Search of films that contain gallium for a crystal of given ionisation energy

This brief looks among 13 films that contain gallium for one with an ionisation energy of 9.80 eV, with a tolerance of 0.10 eV. Runs use PBE in CP2K, one candidate at a time. The geometries come from an earlier relaxation with PBEsol. The table below lists the band gap of every candidate, taken from earlier calculations.

| candidate | crystal structure | film | band gap (eV) |
|---|---|---|---|
| AlGa2N3(010) | Imm2 | 18.9 Å | 2.15 |
| GaN(10-10) | – | 8 Å, Ga at the surface | 1.66 |
| AlGaInN3(010) | Cm | 8.1 Å | 1.12 |
| GaP(110) | zinc blende | 7.7 Å | 1.22 |
| AlGaB2N4(010) | Cm | 4.2 Å | 1.53 |
| GaF3(10-10) | R-3c | 5.7 Å | 3.78 |
| GaInO3(11-20) | R3c | 7.9 Å | 1.45 |
| AlGa4As5(100) | Imm2 | 8.1 Å | 1.02 |
| GaIn2SbAs2(11-20) | P3m1 | 4.3 Å | 1.37 |
| Al3Ga2Sb5(100) | C2 | 19.4 Å | 0.56 |
| Y2ScGaN4(11-20) | R3m | 6.6 Å | 1.37 |
| Ga3SbAs2(11-20) | P3m1 | 4.1 Å | 1.30 |
| AlGaIn2N4(11-20) | R3m | 8.3 Å | 0.64 |

Earlier results for films that contain gallium show that those with a larger band gap mostly have a higher ionisation energy. I use this to guide the choice.

1. The search begins with Ga3SbAs2(11-20), with an ionisation energy of 5.05 eV.
2. The result is below the target. Next is GaF3(10-10), whose band gap is larger at 3.78 eV. It gives 9.73 eV.

This crystal fits the requirement. Search complete.